### The band gap of ZnGeO3 (R-3) as a function of the biaxial strain in the (0001) plane

A search was made for the biaxial strain in the (0001) plane at which the band gap of ZnGeO3 (R-3) equals 5.20 eV to within 0.05 eV, using DSH as implemented in the unnamed plane-wave code. The underlying structures are those obtained from an earlier relaxation with r2SCAN. Only the settings -2.4, -1.2, 0, +1.2 and +2.4 % can be examined, as the runs are restricted to these values.

The first calculation, at 0 %, gives 5.74 eV. The value is too high, but the direction of the required change is not yet known. A calculation at -2.4 % gives 6.14 eV. The straight line connecting the two latest results crosses the target at about +3.2 %, and the nearest available choice, +2.4 %, gives 5.17 eV. That result falls within the tolerance, which brought the search to an end.